**Locating a required change in volume per atom among bismuth-doped crystals**

This search aims to identify, among 11 bismuth-doped crystals, one whose change in volume per atom equals 2.36 % within 0.20 %. The change in volume per atom of each candidate is computed individually with r2SCAN in VASP. The distance to the site's neighbours of each candidate is known from earlier calculations and is listed below.

```
candidate   crystal structure                      defect  mean distance to neighbours (Å)
PbTe                rock salt  Bi-doped, cell of 32 atoms                             3.22
Nb4Al2CN                P-3m1  Bi-doped, cell of 32 atoms                             2.72
MgZnCdTe3                P3m1  Bi-doped, cell of 36 atoms                             2.83
NaAlTeS                  Pmm2  Bi-doped, cell of 32 atoms                             2.69
Si3Ge5Sn2                Imm2  Bi-doped, cell of 30 atoms                             2.74
SnPbTeS                   R3m  Bi-doped, cell of 28 atoms                             3.17
WO3                   P-42_1m  Bi-doped, cell of 32 atoms                             2.04
GeSnO4                P-42_1m  Bi-doped, cell of 24 atoms                             2.17
AlCd2AgTe4               Pmm2  Bi-doped, cell of 32 atoms                             2.78
ZrGe3O8                  Immm  Bi-doped, cell of 24 atoms                             2.16
LaY2AlO6                   R3  Bi-doped, cell of 30 atoms                             2.37
```

In earlier results for bismuth-doped crystals, the distances to the site's neighbours and changes in volume per atom mostly move in opposite directions: a larger distance to the site's neighbours goes with a smaller change in volume per atom. The search draws on this. The first crystal taken up is Bi-doped MgZnCdTe3, and its change in volume per atom is found to be 0.24 %. Because the result lies below the target, the choice falls on a crystal with a smaller distance to the site's neighbours, namely Bi-doped LaY2AlO6 (2.37 Å). The calculated value is 0.69 %. Since the value falls short of the target, the next candidate should have a smaller distance to the site's neighbours. The calculation for Bi-doped WO3, whose distance to the site's neighbours is 2.04 Å, gives 2.46 %. This satisfies the tolerance, so the crystal is the one sought. The search required three runs in total.